**ZrHfO4 (Pc): effective hole mass controlled by biaxial strain in the (100) plane**

The effective hole mass of ZrHfO4 (Pc) is to be brought to 1.951 mₑ, within 0.009 mₑ, by varying the biaxial strain in the (100) plane. Each run is a PBE calculation in VASP. The accessible settings are limited to 0, +0.5, +1 and +1.5 %.

The first run, at +1.5 %, gives 2.117 mₑ.

Since the first run sat at one end of the range and came out too high, only the settings on the opposite side are left. +0.5 % is next and gives 1.957 mₑ. That is within the tolerance. The search stops here, after two runs.